Searching crystals of space group I2_12_12_1 for a target band gap

The task is to find which of 10 crystals of space group I2_12_12_1 has a band gap of 1.681 eV, to within 0.070 eV. We work through the candidates one by one. The calculations use PBEsol in GPAW. For each candidate, the formation energy is already known from earlier calculations. The table shows these values.

```
candidate,formation energy (eV/atom)
SiGe,0.014
SiSeS,-0.526
GeSeS,-0.285
MgSnAsP,-0.284
Si2GeC,0.231
ZnSnAsP,-0.167
CuBSeS,-0.271
ZnSnSbP,-0.058
ZnSnBiP,0.019
ZnGeAsP,-0.164
```

Earlier results for crystals of space group I2_12_12_1 show a trend. Those with a higher formation energy mostly have a smaller band gap. I used this to choose the next candidate.

The search begins with SiGe. Its band gap is 0.338 eV. This is too low. So we pick a crystal with a lower formation energy: SiSeS, with -0.526 eV/atom. It gives 2.348 eV. We draw a straight line through the last two results. It meets the target at a formation energy of about -0.347 eV/atom. The nearest remaining crystal is GeSeS (-0.285 eV/atom). Its result is 1.556 eV. At this point no candidate is left to try in the expected range. The search rule and the earlier results put the formation energy of the wanted crystal between -0.526 eV/atom and -0.285 eV/atom. The closest we found was GeSeS, at 1.556 eV. The search ends without a crystal that fits.